ZrNb2N3 (Immm): adjusting biaxial strain in the (001) plane to obtain a required mean nearest-neighbour distance

The mean nearest-neighbour distance of ZrNb2N3 (Immm) is to be brought to 2.1790 Å, within 0.0020 Å, by adjusting the biaxial strain in the (001) plane. All runs use PBEsol in VASP. Only the settings -2, -1, 0, +1 and +2 % are accessible to the calculations.

At 0 %, the initial calculation yields 2.1937 Å. At this stage the result is too high. It is known that stretching a crystal usually moves its atoms apart. The search therefore moves to -2 %, where the value is 2.1727 Å. On a linear estimate from the last two runs, about -1.4 % is required. The run at -1 %, closest to this, gives 2.1832 Å. The search ends without a suitable setting. Settings -2 % and -1 % are adjacent and bracket the target of 2.1790 Å, but both results fall outside the tolerance. Of the two, -1 % comes closest, at 2.1832 Å. A straight line between them would meet the target near -1.4 %.

The table below lists all runs described above, in the order in which they were carried out.

\begin{tabular}{lr}
\hline
strain (\%) & mean nearest-neighbour distance (Å) \\
\hline
0 & 2.1937 \\
-2 & 2.1727 \\
-1 & 2.1832 \\
\hline
\end{tabular}